### Matching a wanted maximum zone-centre phonon frequency without LO shift within crystals that contain niobium

Among 15 crystals that contain niobium, the workflow searches for one with a maximum zone-centre phonon frequency without LO shift of 919 cm⁻¹ within 30 cm⁻¹. The maximum zone-centre phonon frequency without LO shift is obtained from PBEsol calculations in VASP, one candidate at a time.

Earlier calculations provide the mean nearest-neighbour distance for every candidate, as shown in the following table.

```
candidate	structure	mean nearest-neighbour distance (Å)
Cs3NbO8	I-42m	1.89
NbPb2BiO6	Amm2	2.06
RbNbO3	Amm2	2.08
NbFeAs	half-Heusler	2.44
TiNbC	R3m	2.12
Nb2VCN2	P-6m2	2.15
TaNbSb2	Imm2	2.77
Nb2GeO6	P-3m1	2.04
ZrNbC2	P-3m1	2.30
Li2TaNbO6	R-3	1.98
NbMo3	Cmmm	2.70
NbMoC2	P4/mmm	2.19
CaLiNbPbO6	F-43m	2.15
LiNb2HO6	R3	1.74
BaNb2PbO6	P4/mmm	2.19
```

Previous results for crystals that contain niobium point to a common trend, in which candidates with a larger mean nearest-neighbour distance mostly have a lower maximum zone-centre phonon frequency without LO shift. This trend is used to pick the next candidate. The search begins with Nb2VCN2, which gives 695 cm⁻¹. Since the value is too low, a candidate with a smaller mean nearest-neighbour distance is chosen next. This is Cs3NbO8, whose mean nearest-neighbour distance is 1.89 Å, and its result is 910 cm⁻¹. The search is complete after two runs, because this crystal matches the target within the tolerance.